At which biaxial strain in the (0001) plane does the effective electron mass of NaNbSe2 (P6_3/mmc) reach 0.61 mₑ, within 0.01 mₑ? We answer this with PBE calculations in GPAW. The atomic positions and cells had been relaxed with PBEsol before these runs. The available settings are -2.4, -1.2, 0, +1.2 and +2.4 %. Runs at any other setting are not possible.

The first run, at 0 %, gives 0.51 mₑ.
The value is too low. We do not yet know the direction, so a second run is made at -2.4 %. The result is 0.45 mₑ.
The direction was wrong. We turn around and try +1.2 %. It gives 0.55 mₑ.
A linear estimate puts the target at about +3.4 %. We choose the nearest setting, +2.4 %. The run gives 0.60 mₑ.
That is within the tolerance, so the search stops here.